# Screening of crystals of two elements for a target effective hole mass

The search concerns which of 12 crystals of two elements has an effective hole mass of 0.531 mₑ to within 0.080 mₑ. Candidates are evaluated one by one using r2SCAN in GPAW. All calculations were carried out on structures previously relaxed with r2SCAN+D3(BJ).

Earlier calculations provide the minimum direct gap of every candidate, and these values are collected below.

| candidate | minimum direct gap (eV) |
|---|---|
| AsI3 (R-3) | 2.4 |
| BrF3 (Cmc2_1) | 3.0 |
| GaSe (R3m) | 1.5 |
| AlTe (C2/m) | 2.0 |
| HfS2 (CdI2 type) | 2.2 |
| MnS2 (P-1) | 0.4 |
| HfSe2 (CdI2 type) | 1.8 |
| PbO (P4/nmm) | 2.7 |
| PtO2 (CdI2 type) | 2.3 |
| GaTe (C2/m) | 1.3 |
| BaO (P4/nmm) | 4.0 |
| InTe (C2/m) | 1.1 |

The choice of candidates is guided by earlier results for crystals of two elements, in which those with a larger minimum direct gap mostly show a larger effective hole mass.

The first candidate, PtO2, yields an effective hole mass of 2.348 mₑ.

Since this result is too high, a crystal with a smaller minimum direct gap is selected next: InTe, with 1.1 eV, which gives 0.344 mₑ.

From a straight line through the two most recent results, a minimum direct gap of about 1.2 eV is expected to meet the target. GaTe (1.3 eV) comes closest among those left and gives 0.374 mₑ.

The value falls short of the target, so a candidate with a larger minimum direct gap is chosen. For GaSe (1.5 eV), 0.317 mₑ is obtained.

The value obtained for GaSe does not follow the expected trend, suggesting that factors other than minimum direct gap play a role. Further candidates are calculated. A larger minimum direct gap is sought next because the value is too low, and HfSe2, with a minimum direct gap of 1.8 eV, gives 0.325 mₑ.

As the result is too low, AlTe is calculated next, its minimum direct gap of 2.0 eV being larger. It yields 0.541 mₑ.

The target of 0.531 mₑ is thus met by this crystal, and no further candidates were examined.